# Which of the crystals of space group Pmm2 has the wanted Young's modulus

We want to find, among 12 crystals of space group Pmm2, a crystal whose Young's modulus is 164 GPa, allowing 10 GPa. The Young's modulus is calculated for one candidate after another with PET-OMat-S in UPET. From earlier calculations we already know the volume per atom of every candidate. They are collected here.

\begin{tabular}{lr}
\hline
candidate & volume per atom (Å³) \\
\hline
TaNb3As2N2 & 14.41 \\
BaSrAl2Pt2 & 26.44 \\
Ag2Pt2WMo3 & 15.85 \\
Co6CuPd & 11.60 \\
CoCu & 11.34 \\
Al2In2As3P & 25.57 \\
Ag2AuRu & 16.71 \\
ZrWMo2Si4 & 15.89 \\
VRe3P4 & 13.95 \\
In2Co3Pd3Sb2 & 17.63 \\
Zn3HgTe3S & 28.77 \\
Ru5Mo3 & 14.50 \\
\hline
\end{tabular}

For crystals of space group Pmm2, earlier results suggest that where the volume per atom is larger, the Young's modulus is mostly lower. That points us toward the next candidate.

For Ag2AuRu, the first candidate, the Young's modulus is 119 GPa. We are below the target, so we move to a smaller volume per atom and take TaNb3As2N2 (14.41 Å³). The result is 298 GPa. If we draw a straight line through the last two results, the target falls at a volume per atom of roughly 16.13 Å³. The closest candidate left is ZrWMo2Si4, at 15.89 Å³, which yields 169 GPa. That matches the target of 164 GPa, so this crystal is the one sought.